### Searching crystals of space group P-3m1 for a target volume per atom

Calculations with PET-OMat-S in UPET 0.3.1 are run on one candidate at a time to find which of 11 crystals of space group P-3m1 has a volume per atom of 11.04 Å³, within 0.80 Å³.

The following table lists the candidates together with their mean atomic masses, which were available beforehand.

```
candidate,mean atomic mass (u)
TlIr2Pb2,200.6
BaMg2Bi2,120.8
SrMg2Bi2,110.8
NiPtTe2,127.2
TaNbC,95.3
Al6Ni2Ru,42.3
Sn3SeS2,83.2
In3Co2Ni,86.8
CaMg2Bi2,101.3
HfTi2CN2,52.4
TiAl2Co3,46.4
```

Earlier results for crystals of space group P-3m1 show that those with a higher mean atomic mass mostly have a larger volume per atom, and this guided the choice of candidates.

For In3Co2Ni, the first crystal tried, the result is 15.42 Å³. Since the value lies above the target, the search moves to a lower mean atomic mass and takes HfTi2CN2 (52.4 u), which yields 10.60 Å³. This crystal is therefore the one the search was looking for, found after two runs.